We look for a crystal with a density of 4.713 g/cm³, give or take 0.060 g/cm³, among 9 crystals of space group P3m1 that contain oxygen. Each candidate is calculated in turn with r2SCAN+D3(BJ)-ATM in the unnamed code.

We start from the known mean atomic mass of each candidate, listed here.

<table>
<tr><th>candidate</th><th>mean atomic mass (u)</th></tr>
<tr><td>YAgTeO</td><td>85</td></tr>
<tr><td>LaAgSeO</td><td>85</td></tr>
<tr><td>Zn3CdO4</td><td>47</td></tr>
<tr><td>MgZn3O4</td><td>36</td></tr>
<tr><td>LaAgTeO</td><td>98</td></tr>
<tr><td>MgZnO2</td><td>30</td></tr>
<tr><td>AlCuO2</td><td>31</td></tr>
<tr><td>MgZn2O3</td><td>34</td></tr>
<tr><td>LaAgSO</td><td>74</td></tr>
</table>

In crystals of space group P3m1 that contain oxygen, as earlier results show, the density is mostly higher when the mean atomic mass is higher. This served as our guide in the search. First we calculate MgZn3O4 and obtain 5.035 g/cm³. Since the value is too high, the next choice is MgZnO2, with a lower mean atomic mass of 30 u. Its result is 4.311 g/cm³. The next candidate is chosen with a straight line through the last two results, which meets the target at a mean atomic mass of about 33 u. This is closest to MgZn2O3 (34 u), which gives 4.796 g/cm³. Too high, so we move to a lower mean atomic mass. The candidate AlCuO2 has 31 u and gives 4.682 g/cm³. This crystal therefore meets the requirement, which completes the search after four runs.